This experiment determines, with PBEsol in VASP, the biaxial strain in the (010) plane at which BaTiO3 (Amm2) has a maximum zone-centre phonon frequency without LO shift within 2 cm⁻¹ of 529 cm⁻¹. The protocol allows calculations at -1, 0, +1 and +2 % and at no intermediate or further settings.

At -1 % the first result is 511 cm⁻¹. Since the result at the extreme setting was already too low, the search continues on the one remaining side with 0 %, which gives 520 cm⁻¹. On a linear estimate the target lies at about +1.0 %. Of the settings available, +1 % is nearest. It gives 529 cm⁻¹. The result agrees with the target of 529 cm⁻¹ to within the tolerance, so the search is complete after three runs.